The goal is to find the strain along [1-100] under uniaxial stress at which the minimum direct gap for GaIn3Te2Se2 (P3m1) comes to 0.86 eV, within 0.01 eV. I ran HSE03 calculations in VASP at several settings. The crystal structures were relaxed beforehand with a different method, PBE+D3(BJ). Runs are limited to -4.5, -3, -1.5 and 0 %, and no other settings are available.

The first run, at -1.5 %, gives 0.77 eV.

That's too low, and from one run there's no telling which way to go, so the second run is at 0 %. It gives 0.67 eV.

A straight-line fit to the last two runs points to about -2.8 %. The nearest setting is -3 %, with a result of 0.86 eV.

Good enough, as it's inside the tolerance, and the search ends there.